Screening crystals that contain beryllium for a target minimum direct gap

We seek a crystal with a minimum direct gap of 3.59 eV, within 0.09 eV, among 9 crystals that contain beryllium. Each candidate is calculated in turn with r2SCAN, using the unnamed code.

The table below lists the mean nearest-neighbour distance for each candidate. These values come from earlier calculations.

| candidate | mean nearest-neighbour distance (Å) |
|---|---|
| BeCdSeS (Pmm2) | 2.291 |
| BeCd2Se3 (Cc) | 2.378 |
| BeCdSn2P4 (I-4) | 2.335 |
| BeAg2SnS4 (I-4) | 2.267 |
| MgBe3O4 (P3m1) | 1.653 |
| ZnBeS2 (I-42d) | 2.172 |
| ZnBeSe2 (Pmc2_1) | 2.292 |
| BeCdTeSe (Pmm2) | 2.446 |
| Zn4BeTe2Se3 (Imm2) | 2.467 |

Among crystals that contain beryllium, a larger mean nearest-neighbour distance mostly goes with a smaller value of the minimum direct gap, according to earlier results. The search uses this relation.

The calculation begins with BeAg2SnS4 and yields 1.41 eV. Since the result is too low, a candidate with a smaller mean nearest-neighbour distance is chosen. MgBe3O4 has a mean nearest-neighbour distance of 1.653 Å and gives 5.59 eV. The target lies below this value. The next crystal should have a larger mean nearest-neighbour distance, and ZnBeS2, at 2.172 Å, is chosen. Its result is 3.56 eV. With this result the sought crystal is found. The search is complete.